# Finding the biaxial strain in the (001) plane at which Li4AlGa3O8 (P1) reaches a chosen strain normal to the plane

Using UPET with PET-OMAD-S+D3(BJ), several runs were made to find the biaxial strain in the (001) plane at which Li4AlGa3O8 (P1) has a strain normal to the plane of 1.25 %, allowing a difference of 0.20 %. It should be kept in mind that runs are possible only at -2.4, -1.2, +1.2 and +2.4 %.

The search starts at +2.4 %, where the result is −1.87 %.

The current result is too low. From physics it is known that a crystal that is stretched in a plane usually gets thinner across it. Following this, the next run used −1.2 % and gave 1.16 %. This meets the target of 1.25 % within the tolerance, and the search ends.